Among 10 crystals of space group C2 that contain sulfur, one is sought whose transverse speed of sound lies within 0.030 km/s of 1.787 km/s. Each candidate is calculated in turn with SevenNet-l3i5 in SevenNet 0.13.0.

For each candidate, the mean nearest-neighbour distance is already available from previous calculations, as follows.

```json
[
  {"candidate": "Sc4Se2SO3", "mean nearest-neighbour distance (Å)": 2.2612},
  {"candidate": "MgGa2Se2S2", "mean nearest-neighbour distance (Å)": 2.3749},
  {"candidate": "Sn4Se7S", "mean nearest-neighbour distance (Å)": 2.5452},
  {"candidate": "HfSn3Se2S6", "mean nearest-neighbour distance (Å)": 2.5934},
  {"candidate": "Ga2NiSe2S2", "mean nearest-neighbour distance (Å)": 2.2925},
  {"candidate": "Cs2AlGaS4", "mean nearest-neighbour distance (Å)": 2.6405},
  {"candidate": "In2Cu2SeS3", "mean nearest-neighbour distance (Å)": 2.3825},
  {"candidate": "PtSn3Se2S6", "mean nearest-neighbour distance (Å)": 2.5239},
  {"candidate": "VSn3Se2S6", "mean nearest-neighbour distance (Å)": 2.4999},
  {"candidate": "Si2Te3S", "mean nearest-neighbour distance (Å)": 2.3571}
]
```

The choice is guided by earlier results for crystals of space group C2 that contain sulfur: in most of them, a larger mean nearest-neighbour distance is accompanied by a lower transverse speed of sound.

Sn4Se7S is calculated first, giving a transverse speed of sound of 1.123 km/s. Since the value lies below the target, Si2Te3S is chosen for its smaller mean nearest-neighbour distance of 2.3571 Å. Its result is 1.576 km/s. Estimate (straight line through the last two results): mean nearest-neighbour distance about 2.2695 Å. Nearest remaining: Sc4Se2SO3 (2.2612 Å). Result: 2.600 km/s. Since the value lies above the target, Ga2NiSe2S2 is chosen for its larger mean nearest-neighbour distance of 2.2925 Å. Its result is 1.976 km/s. After four runs, the search was stopped. The selection rule, applied to the data collected, places the required mean nearest-neighbour distance between 2.2925 Å and 2.3571 Å. No untried candidate lies within these bounds. Nearest result: Ga2NiSe2S2, with 1.976 km/s.